The aim is to find the biaxial strain in the (001) plane at which ZrHfO4 (I4_1/a) attains a minimum direct gap of 4.909 eV (tolerance 0.010 eV). Calculations with r2SCAN in VASP 6.6.1 are used to answer this. The admissible settings are limited to -1, -0.5, 0, +0.5 and +1 %.

The search begins at +0.5 %, which gives 4.862 eV. A second run is needed to find the direction, the first value being too low. It is made at -0.5 % and gives 4.932 eV.

The straight line through the previous two results meets the target at about -0.17 %. Taking the nearest available setting, 0 %, the value obtained is 4.904 eV. The value is sufficiently close to the target of 4.909 eV, and the search is complete after three runs.

Table of all runs, listed in the order of execution:

| strain (%) | minimum direct gap (eV) |
|---|---|
| 0.5 | 4.862 |
| -0.5 | 4.932 |
| 0 | 4.904 |